Calculations with HSE06@PBE in GPAW 26.7.0 are made for one candidate at a time to find which of 10 films that contain oxygen has an electron affinity of 2.50 eV to within 0.10 eV. All structures were first relaxed with PBEsol and then used as input. Earlier calculations give the following values of band gap for the candidates.

| candidate | crystal structure | film | band gap (eV) |
|---|---|---|---|
| Y2Si2O7(110) | C2/m | 10.7 Å | 5.94 |
| GaInO3(11-20) | R3c | 10.5 Å | 2.99 |
| MgZnO2(010) | Pmmn | 8.5 Å | 3.99 |
| Ge2N2O(110) | Cmc2_1 | 9.8 Å | 3.34 |
| GeO2(100) | P4_12_12 | 5.0 Å | 5.43 |
| In2Ge2O7(110) | C2/m | 5.2 Å | 3.41 |
| MgZn2CdO4(010) | Cm | 5.0 Å | 3.12 |
| SnO2(110) | rutile | 13.5 Å | 2.30 |
| MgZn3O4(010) | Cm | 8.1 Å | 3.48 |
| BeO(11-20) | wurtzite | 6.7 Å | 7.47 |

Guiding rule, from earlier results for films that contain oxygen: the band gap and the electron affinity mostly move in opposite directions, so a larger band gap points to a smaller electron affinity. Run 1: MgZn2CdO4(010), 3.94 eV. Since the result is above target, MgZnO2(010) is chosen for its larger band gap of 3.99 eV. It gives 2.57 eV. The value agrees with 2.50 eV within tolerance, which identifies this crystal as the one being searched for.